# Search for the share of Cl replaced by Br that gives NaCl (rock salt) a target refractive index

At which share of Cl replaced by Br does NaCl (rock salt) have a refractive index of 1.672? A deviation of up to 0.006 is accepted. The search uses PBE calculations run in VASP 6.6.1. Before these calculations, all structures were relaxed with PBEsol. Only the settings 0, 25, 50, 75 and 100 % are available for runs.

A first run at 100 % gives 1.698. The first run used a setting at one end of the range. Its result was too high. Only settings on one side now remain. The next run uses 75 %. It gives 1.670. This lies within the tolerance. The search ends after two runs.